Here the target is an ionisation energy of 7.43 eV, within 0.10 eV. There are 10 films that contain titanium to choose from. We work through them one at a time with PBEsol in VASP 6.6.1. Structural relaxation was done first, with PBE, not with the method used for the values here. Earlier calculations give the band gap of each candidate. They are listed below.

```
candidate        crystal structure                    film  band gap (eV)
TiO2(10-11)                 P3_121                   3.9 Å          2.595
KTiS2(11-20)                  R-3m                   3.7 Å          0.237
Mg2Ti3O8(100)                 C2/m                  14.6 Å          2.556
CaTiTeO2(11-20)               P3m1                   3.7 Å          1.601
TiS2(110)                   Pca2_1                  12.7 Å          0.520
KLaTi2O6(100)                I-42m                  11.1 Å          2.323
Ti3S2O4(001)                     –   7 Å, S at the surface          1.051
Ti3Se2O4(001)                    –  7 Å, Se at the surface          0.607
HfTi2Si3C6(010)                 Cm                  14.5 Å          0.491
TiCu4S4(001)                 I-42m                  21.4 Å          0.940
```

We use a rule from earlier results for films that contain titanium. A larger band gap usually comes with a higher ionisation energy. This guides the choice.

1. Our first choice is TiS2(110). The calculation gives 5.51 eV.
2. The value falls short. We choose CaTiTeO2(11-20) next, since its band gap, 1.601 eV, is larger. It gives 4.77 eV.
3. Against the rule of thumb, CaTiTeO2(11-20) takes us further from the target. The band gap is clearly not the only factor. We keep going. A larger band gap should bring the value up. So we try TiO2(10-11), at 2.595 eV. The result is 7.47 eV.

That matches 7.43 eV. The search ends after three runs.